Search over 11 crystals that contain iodine. Target formation energy: -1.10 eV/atom within 0.05 eV/atom. Each candidate is a separate PBEsol calculation in VASP.

Earlier calculations give the mean nearest-neighbour distance for every candidate. These values are listed here.

| candidate | structure | mean nearest-neighbour distance (Å) |
|---|---|---|
| LuCuSbI | P3m1 | 2.625 |
| NiAgPI | R3m | 2.407 |
| K2PbIF6 | Fm-3m | 2.459 |
| CsSnI3 | cubic perovskite | 3.334 |
| CrH12IN4Cl2 | C2/m | 1.290 |
| Ag4I2O | I4/mmm | 2.439 |
| Rb2WI3Cl3 | R3m | 2.761 |
| PbICl | half-Heusler | 3.203 |
| FeSbI | Pmn2_1 | 2.515 |
| LiAlPI | P6_3mc | 2.417 |
| Cs2SnI4Br2 | I4/mmm | 3.043 |

Known trend for crystals that contain iodine: as mean nearest-neighbour distance rises, formation energy mostly falls. The choice of candidates follows this. Starting candidate: PbICl, with -0.91 eV/atom. That is too high. Next comes a crystal with a larger mean nearest-neighbour distance: CsSnI3, at 3.334 Å. It gives -1.11 eV/atom. This crystal fits. The search is complete after two runs.